**Finding the pressure at which SiC2N4 (Pn-3m) reaches a chosen change in volume per atom**

Calculations with r2SCAN in the unnamed plane-wave code are used to find out which pressure brings the change in volume per atom of SiC2N4 (Pn-3m) to -0.885 %, to within 0.100 %. No settings other than 1, 2, 3 and 4 GPa can be used in the calculations.

A first run is made at 4 GPa, and it gives -3.309 %. Since the first result was too low and it came from the setting at the very end of the range, the search had to move in the only direction left. This led to 3 GPa, which gave -2.532 %. From the last two runs, a straight line would reach the target near 0.9 GPa. Since the nearest available setting is 1 GPa, the next run uses it and gives -0.883 %. This result is close enough to the target of -0.885 %, and the search stops after three runs.